Calculations with PBEsol in Quantum ESPRESSO 7.5 show at which strain along [1-100] under uniaxial stress the bulk modulus of GaAlN2 (R3m) comes to 199.3 GPa, within 0.4 GPa. Only the settings -1, -0.5, 0, +0.5 and +1 % are available for runs.

The first run, at −0.5 %, gives 197.4 GPa. The result falls short of the target. We need a second point to find the direction. At −1 % we get 199.3 GPa. This meets the target of 199.3 GPa within the tolerance. The search ends after two runs.